Screening crystals that contain nitrogen for a target minimum direct gap

Among 12 crystals that contain nitrogen, I look for one with a minimum direct gap of 3.8 eV, within 0.2 eV, calculating one candidate at a time with HSE03 in VASP. These values use structures that I first relax with PBE. For each candidate, the mean atomic mass is already known. The table gives it.

| candidate | structure | mean atomic mass (u) |
|---|---|---|
| ScBN2 | P3m1 | 21 |
| ScGaN2 | R-3m | 36 |
| YScN2 | P4/mmm | 40 |
| ScInN2 | R-3m | 47 |
| La4S3N2 | Pnnm | 76 |
| SiGeN2O | Cm | 29 |
| MgSnN2 | P3m1 | 43 |
| Si5GeN8 | Pm | 23 |
| ScGaN2 | Pmmn | 36 |
| YSc2Al2InN6 | C2 | 36 |
| Sc2Al3GaN6 | C2/m | 27 |
| InN | zinc blende | 64 |

The choice follows a trend from earlier results for crystals that contain nitrogen: a higher mean atomic mass mostly comes with a smaller minimum direct gap.

1. For YScN2, the first candidate, the minimum direct gap comes out at 0.8 eV.
2. The value is too low. Next is Si5GeN8, with a lower mean atomic mass of 23 u, and it gives 5.4 eV.
3. A linear estimate places the target at a mean atomic mass near 29 u. Among the remaining crystals, SiGeN2O with 29 u is closest. It gives 5.0 eV.
4. That is too high, so I take a crystal with a higher mean atomic mass next: ScGaN2 (R-3m), whose mean atomic mass is 36 u. It gives 3.7 eV.

This meets the target 3.8 eV within the tolerance, and the search ends with this crystal.